This search goes through 11 crystals that contain tellurium to find a density of 7.9 g/cm³, within 0.1 g/cm³. We calculate the density with PET-OMAD-S in UPET for one crystal at a time. Each candidate comes with a known mean atomic mass, as listed below:

```json
[
  {"candidate": "Hg3Te2S (I-4m2)", "mean atomic mass (u)": 148.2},
  {"candidate": "P2TeO8 (Pnnm)", "mean atomic mass (u)": 28.9},
  {"candidate": "Zn2Cd3Te2S3 (Cm)", "mean atomic mass (u)": 81.9},
  {"candidate": "Na2TeO3 (Pma2)", "mean atomic mass (u)": 36.9},
  {"candidate": "Zn2Hg2TeS3 (P3m1)", "mean atomic mass (u)": 94.5},
  {"candidate": "SnBiSbTe4 (I-4m2)", "mean atomic mass (u)": 137.1},
  {"candidate": "BeTe (wurtzite)", "mean atomic mass (u)": 68.3},
  {"candidate": "ZrAgTeSe (R3m)", "mean atomic mass (u)": 101.4},
  {"candidate": "BeGeTeC (I2_12_12_1)", "mean atomic mass (u)": 55.3},
  {"candidate": "ZnCdHg2Te4 (Cm)", "mean atomic mass (u)": 136.2},
  {"candidate": "W2TeO9 (P-3m1)", "mean atomic mass (u)": 53.3}
]
```

Among crystals that contain tellurium, a higher mean atomic mass mostly goes with a higher density, as earlier results show. The search uses this to choose its candidates.

A first calculation for ZnCdHg2Te4 yields 6.9 g/cm³.

The value falls short, so the search moves to a higher mean atomic mass. Hg3Te2S, at 148.2 u, returns 7.9 g/cm³.

The crystal thus fulfils the condition, and the search ends after two runs.